Density across crystals that contain indium and the search for a target value

We want to find, among 13 crystals that contain indium, one with a density of 5.14 g/cm³, give or take 0.10 g/cm³. I calculate the density with r2SCAN in the unnamed code for one candidate after the other.

The mean atomic mass of each candidate is already known and is listed below.

| candidate | mean atomic mass (u) |
|---|---|
| In2Ag2TeSe3 (C2) | 101.24 |
| Na2GaInS4 (I-4) | 44.85 |
| In7Sb4As3 (Cm) | 108.25 |
| AlGa2In3As6 (P31m) | 80.03 |
| AlGaIn2S4 (I-42m) | 56.82 |
| In3Co4Au (P-6m2) | 97.15 |
| Na3InS2 (Pmmm) | 41.32 |
| AlGaIn2Sb4 (P3m1) | 101.67 |
| In4PN3 (P3m1) | 66.53 |
| MgGaInTe4 (I-4) | 102.75 |
| In2CuSbSe2 (I-4m2) | 95.48 |
| Ga5InAsP5 (Cm) | 57.77 |
| Al2InAs2P (I-4m2) | 58.27 |

Earlier results for crystals that contain indium show that those with a higher mean atomic mass mostly have a higher density, so I used that to guide the choice.

The first calculation, for Al2InAs2P, gave 4.08 g/cm³.

The result lies below the target. The next candidate was AlGa2In3As6, with a higher mean atomic mass of 80.03 u, and it gave 5.19 g/cm³.

Since that is close enough to 5.14 g/cm³, this crystal is the one the search was meant to find, and the search ends after two runs.